For ZrHfNi8As4 (Cmmm), the volume per atom is to be brought to 12.815 Å³, within 0.030 Å³, by choosing the biaxial strain in the (100) plane. Calculations with PBEsol in VASP at different settings settle the question. Here the available settings are -2, -1, 0, +1 and +2 %, and results exist for no others.

We begin at 0 % and obtain 12.923 Å³. As the value we have is too high, we use the fact that stretching a crystal usually gives it more volume to decide where to go next. This points to −2 %, for which the calculation gives 12.676 Å³. A straight line through the last two runs reaches the target at about −0.9 %. The nearest available setting is −1 %, which gives 12.795 Å³. With this result inside the tolerance, the search is finished.